The target is a mean nearest-neighbour distance of 2.383 Å for YFeNi4Se8 (F-43m), within 0.003 Å. We calculate with MACE-MPA-0 in MACE 0.3.16 to locate the pressure that gives it. Runs are available at 0, 1.5, 3, 4.5 and 6 GPa and at no other setting.

At 0 GPa, the first calculation yields 2.451 Å. It is known that pressure usually brings the atoms closer together. As the present result is too high, the search continues with 3 GPa and finds 2.409 Å. A straight line through the two latest points meets the target near 4.9 GPa. At 4.5 GPa, the closest available setting, we obtain 2.395 Å. The last two runs define a straight line that hits the target at about 5.8 GPa. We calculate at the nearest available setting, 6 GPa, which gives 2.382 Å. With this the search reaches 2.383 Å within the tolerance and stops.